For AlGa3P4 (P-43m), find the biaxial strain in the (001) plane that gives a density of 3.84 g/cm³, within 0.01 g/cm³. Method PBEsol, program VASP. Runs are possible only at -3, -1.5, 0, +1.5 and +3 %.

At -1.5 % the result is 3.76 g/cm³. The result so far is too low, and stretching a crystal usually lowers its density. -3 % is therefore next and gives 3.83 g/cm³. That meets the target of 3.84 g/cm³ within tolerance after two runs. Search complete.